Which of the films that contain sulfur reaches the wanted electron affinity?

Among 13 films that contain sulfur, we look for an electron affinity of 3.0 eV, within 0.1 eV. One candidate at a time, LDA calculations in CP2K give the electron affinity. All structures come from a prior relaxation with PBEsol. We start from the band gap of each candidate, which earlier calculations provide. These values appear in the table below.

| candidate | crystal structure | film | band gap (eV) |
|---|---|---|---|
| Pb5Te2Se2S(010) | R3m | 4.4 Å | 1.30 |
| PbSO3(001) | Pnma | 13.5 Å | 3.27 |
| Ge3TeSeS(010) | Cm | 7.9 Å | 0.76 |
| Zn3Cd2SeS4(11-20) | R3m | 4.0 Å | 2.31 |
| Hg5Ge3Sn2S5(11-20) | – | 9 Å, Sn at the surface | 0.49 |
| Zn3Hg2TeS4(11-20) | – | 8 Å, Te at the surface | 1.52 |
| Hg5Se2S3(11-20) | R3m | 4.2 Å | 1.35 |
| Pb3SeS2(110) | I4/mmm | 11.9 Å | 0.96 |
| ZrSO(001) | P2_13 | 11.4 Å | 1.82 |
| ZnS(11-20) | P6_3mc | 5.7 Å | 2.64 |
| NaBS2(110) | P2_1/c | 8.5 Å | 1.99 |
| Ge5Te4S(010) | Cm | 8.2 Å | 0.65 |
| Zn2TeS(11-20) | P3m1 | 4.0 Å | 3.01 |

The choice of candidates follows earlier results for films that contain sulfur, in which those with a larger band gap mostly show a smaller electron affinity.

1. We start with Pb5Te2Se2S(010), which gives 3.7 eV.
2. We need a lower result, so we take Zn3Cd2SeS4(11-20), with a larger band gap of 2.31 eV. The calculation gives 3.8 eV.
3. For Zn3Cd2SeS4(11-20), the value goes the wrong way, which shows that the band gap is not all that counts. Since the value is too high, we try PbSO3(001), which has a larger band gap (3.27 eV). It gives 3.0 eV.

This crystal meets the target of 3.0 eV, so the search ends after three runs.